A search among crystals that contain germanium for a given effective electron mass

Which of 12 crystals that contain germanium has an effective electron mass of 0.38 mₑ, within 0.01 mₑ? The effective electron mass is calculated with rSCAN in VASP, one candidate at a time. The candidates and their band gaps, as obtained in earlier calculations, are as follows.

| candidate | structure | band gap (eV) |
|---|---|---|
| Si3Ge3N8 | R-3m | 3.1 |
| MgGeSeC | Pmm2 | 0.5 |
| KAlGeO4 | P31c | 4.4 |
| Si3Ge5Sn2 | I-4m2 | 0.3 |
| Mg2SiGeO6 | C2/m | 4.5 |
| Hf2GeSnO8 | Cmm2 | 3.2 |
| CdGeO3 | R-3c | 1.8 |
| Si2GeSnO8 | P1 | 3.7 |
| MgGeCS | Pmm2 | 0.8 |
| Si2GeSnO8 | Pmmm | 3.2 |
| Si3Ge2SnN8 | C2 | 2.8 |
| HfGeO4 | I-4m2 | 3.7 |

Earlier results show a trend for crystals that contain germanium. Those whose band gap is larger mostly have a larger effective electron mass, and this guides the selection.

For Si2GeSnO8 (P1), the first candidate, the effective electron mass comes out at 0.65 mₑ. Above target, so the search moves to MgGeCS, with a smaller band gap (0.8 eV), and obtains 0.38 mₑ. The search therefore ends: this is the crystal sought.